Here the goal is a transverse speed of sound of 2.86 km/s, to within 0.09 km/s, among 12 crystals that contain tin. I did the calculations one by one with PBEsol in VASP.

Earlier calculations give the mean nearest-neighbour distance of each candidate, listed in the table below.

| candidate | mean nearest-neighbour distance (Å) |
|---|---|
| Zr3HfNi4Sn4 (P-43m) | 2.6209 |
| AuPdSn8 (C222) | 2.7962 |
| Sc2SnPbO6 (R3) | 2.0978 |
| Si2SnPbO8 (Cmmm) | 1.8479 |
| SnSO (Imma) | 2.2545 |
| Si2GeSnO8 (Imm2) | 1.8069 |
| AlSnBrN2 (I-4m2) | 2.0310 |
| SnPb3Te4 (Cmmm) | 3.1860 |
| CsSnF3 (cubic perovskite) | 2.5503 |
| K2SnBr6 (Fm-3m) | 2.8587 |
| GeSn2Pb (P-4m2) | 2.7401 |
| Mg4ZnSnO6 (P-3m1) | 2.1471 |

Among crystals that contain tin, a larger mean nearest-neighbour distance has mostly gone with a lower transverse speed of sound in earlier results. I relied on that when picking candidates. The first run, on AuPdSn8, gives 1.63 km/s. The value is too low, so SnSO is tried next for its smaller mean nearest-neighbour distance of 2.2545 Å. It gives 2.74 km/s. A linear estimate from the last two results gives a mean nearest-neighbour distance of roughly 2.1959 Å, so I went with Mg4ZnSnO6 (2.1471 Å), the closest left, and got 3.74 km/s. Going through my results again, the search rule says the crystal I want should have a mean nearest-neighbour distance somewhere from 2.1471 Å to 2.2545 Å. I checked the candidates I haven't run yet, and none of them lands there. The closest value I have is 2.74 km/s, for SnSO, so I'll leave the search at that.